### Screening crystals that contain aluminium for a crystal with a given elastic constant C12

Which of 12 crystals that contain aluminium has an elastic constant C12 of 106 GPa, within 4 GPa? We answer this by calculating candidates one by one with PBE in VASP 6.6.1.

The table below lists the mean nearest-neighbour distance of each candidate, taken from earlier calculations.

| candidate | structure | mean nearest-neighbour distance (Å) |
|---|---|---|
| GaAlSb2 | P3m1 | 2.6910 |
| YSc2AlN4 | P4/mmm | 2.1035 |
| InAlSb2 | P-4m2 | 2.7514 |
| ScAl2InN4 | R-3m | 2.1411 |
| AlInO3 | R3c | 1.9508 |
| Li2AlGaGe2 | R3m | 2.5994 |
| Al2InSb3 | P3m1 | 2.7210 |
| Al4Bi2SbP | P3m1 | 2.6097 |
| Al3GaSb3As | R3m | 2.6127 |
| Al2GaN3 | P3m1 | 1.9121 |
| Al4As3P | I-42m | 2.4289 |
| ZrAlCu2 | Heusler | 2.7073 |

Earlier results help here. Among crystals that contain aluminium, those whose mean nearest-neighbour distance is larger mostly have an elastic constant C12 that is lower, and this guides the choice.

1. The search opens with YSc2AlN4, whose elastic constant C12 is 58 GPa.
2. The result is too low. Following the rule of thumb, we pick Al2GaN3, which has a smaller mean nearest-neighbour distance of 1.9121 Å, and obtain 109 GPa.

This is the crystal we wanted, and the search ended after two runs.